Our aim is a crystal with an electron affinity of 2.775 eV, within 0.080 eV, among 10 films with (010) faces. We calculate candidates one after the other with LDA in VASP.

Earlier calculations provide the band gap of each candidate, listed below.

| candidate | crystal structure | film | band gap (eV) |
|---|---|---|---|
| GaAl3As4(010) | Cm | 6.0 Å | 0.885 |
| Ga2InAs3(010) | Imm2 | 18.3 Å | 0.566 |
| Sc2TiSiO7(010) | Cm | 12.9 Å | 3.803 |
| Pt2TeSeS2(010) | Cm | 3.8 Å | 0.441 |
| Ga2S3(010) | Cc | 12.6 Å | 1.876 |
| AlIn3As4(010) | Cm | 8.4 Å | 1.047 |
| La2S3(010) | Pnma | 8.2 Å | 1.551 |
| CsPbBr3(010) | Pnma | 4.5 Å | 3.105 |
| ZnCdHgS3(010) | Imm2 | 5.9 Å | 1.320 |
| Na2SO4(010) | Fddd | 9.5 Å | 4.718 |

The choice follows a trend from earlier results for films with (010) faces: where the band gap is larger, the electron affinity is mostly smaller.

We start with Ga2InAs3(010), which gives 4.469 eV. We are above the target and move to a larger band gap: CsPbBr3(010), at 3.105 eV, yields 3.003 eV. By linear estimate from the last two results, the target lies near a band gap of 3.500 eV. The closest remaining candidate, Sc2TiSiO7(010) at 3.803 eV, gives 2.764 eV. With this result the crystal matches 2.775 eV, and the search stops after three runs.